To answer at which share of Mo replaced by Zr the lattice parameter b of WMo3Se8 (Pmm2) reaches 12.846 Å within 0.008 Å, runs with rev-vdW-DF2 in VASP are carried out. Only the settings 0, 33.3, 66.7 and 100 % were available for the runs.

The first run, at 66.7 %, gives 12.868 Å. The value is too high. Which way to move is not yet known from one run, so 33.3 % is tried next and gives 12.935 Å. The last step went the wrong way, so the next run is at 100 %, on the other side. It gives 12.830 Å. The search ends without a match. Between 66.7 % and 100 %, which are neighbours among the available settings, the result passes the target of 12.846 Å, yet both values stay outside the tolerance. Of the two, 100 % comes closest, at 12.830 Å, and linear interpolation places the target near 86 %.